### Finding a target band gap among crystals that contain indium

To find, among 10 crystals that contain indium, the one with a band gap of 0.84 eV, within 0.06 eV, I calculated the candidates one by one using r2SCAN in GPAW. For the structures, I took the ones previously relaxed with PBE.

The table below lists the mean atomic mass of each candidate, which was already known.

```json
[
  {"candidate": "GaInCu2S4 (I-4)", "mean atomic mass (u)": 55.0},
  {"candidate": "InSn (P4/mmm)", "mean atomic mass (u)": 116.8},
  {"candidate": "Zn2Al3InO8 (Cm)", "mean atomic mass (u)": 32.5},
  {"candidate": "AlGa2InP4 (Cm)", "mean atomic mass (u)": 50.6},
  {"candidate": "Sc2AlInN4 (Cmmm)", "mean atomic mass (u)": 36.0},
  {"candidate": "ScInN2 (P4/mmm)", "mean atomic mass (u)": 46.9},
  {"candidate": "LiInBiCl (P-6m2)", "mean atomic mass (u)": 91.5},
  {"candidate": "VInHg2As4 (I-4)", "mean atomic mass (u)": 108.3},
  {"candidate": "Ga3InSb3P (R3m)", "mean atomic mass (u)": 90.0},
  {"candidate": "GaInAsP (R3m)", "mean atomic mass (u)": 72.6}
]
```

Since earlier results for crystals that contain indium show that a higher mean atomic mass mostly comes with a smaller band gap, I let this guide the choice.

My first choice was GaInAsP, and its band gap turned out to be 0.56 eV. Being too low, the result pointed to a crystal with a lower mean atomic mass. That was GaInCu2S4, at 55.0 u, with a result of 0.63 eV. This was too low, which called for a lower mean atomic mass. I chose ScInN2 at 46.9 u, and the result was 0.84 eV. That makes this crystal the one being looked for, and the search stops here.